### Tuning the pressure to reach a chosen density for BaMg2Sb2 (P-3m1)

The exercise asked at which pressure the density of BaMg2Sb2 (P-3m1) reached 4.8 g/cm³, within 0.1 g/cm³. Calculations with PET-OMat-S in UPET were used to answer it. Runs could be carried out only at 0, 1.5, 3 and 4.5 GPa, so the search was restricted to these settings.

We began at 1.5 GPa and obtained 4.5 g/cm³. Given a value that was too low, and given that pressure raises the density, the search moved to 4.5 GPa. The calculation returned 4.8 g/cm³. The value was within the tolerance of the target, which ended the search.